Goal: a lattice parameter c of 6.7949 Å for AlGa3In2P6 (Cm), within 0.0200 Å, by adjusting the pressure. All runs use PET-OMAD-S in UPET 0.3.1. The available settings are 0, 3, 6 and 9 GPa. I cannot run the calculation at any other value.

The run at 0 GPa comes first and gives 7.0130 Å.

So far the result has been too high. Pressure usually shortens the lattice parameters, which is why I chose 3 GPa for the next run. The result was 6.9222 Å.

A linear estimate from the last two runs puts the target near 7.2 GPa, so I run at 6 GPa, the closest setting available. It gives 6.8355 Å.

Still short of the target, I go further in the same direction, to 9 GPa, which gives 6.7498 Å.

This search found no setting within the tolerance. The target, 6.7949 Å, lies between the results of the neighbours 6 GPa and 9 GPa. I keep 6 GPa as the closest, with 6.8355 Å, and a linear estimate between the two gives about 7.4 GPa.